Target: a band gap of 5.722 eV for SiO2 (P4_32_12), within 0.006 eV. The setting varied is pressure, and the band gap is calculated with PBEsol using GPAW. Only the following settings can be checked: 0, 2.5, 5, 7.5 and 10 GPa.

The first run, at 0 GPa, gives 5.515 eV. Too low at the extreme setting means every candidate left lies on one side of it. The next run uses 5 GPa and returns 5.684 eV. The last step went the right way but not far enough, so 7.5 GPa, further on, is next. It gives 5.710 eV. The trend is right but the step was too small, so 10 GPa was tried next, giving 5.724 eV. That is within tolerance of the target, so the search stops here. For reference, interpolation gives about 9.64 GPa as the setting for exactly 5.722 eV.